This search looks for the strain along [11-20] under uniaxial stress that gives Sc4InN5 (R-3m) a transverse strain of 0.314 %, allowing 0.030 %. All runs are done in UPET with PET-MAD-S 1.6. Runs are possible only at the following settings: -1.5, -0.75, +0.75 and +1.5 %.

Run 1 is made at +0.75 %. Result: -0.133 %. So far the result is too low. It is known that a crystal that is stretched in one direction usually shrinks across it. The next setting is therefore -0.75 %, and it yields 0.151 %.

The last two runs define a straight line that meets the target at about -1.61 %. At -1.5 %, the nearest setting available, the result is 0.299 %. The result matches 0.314 % within the tolerance. The search ends here.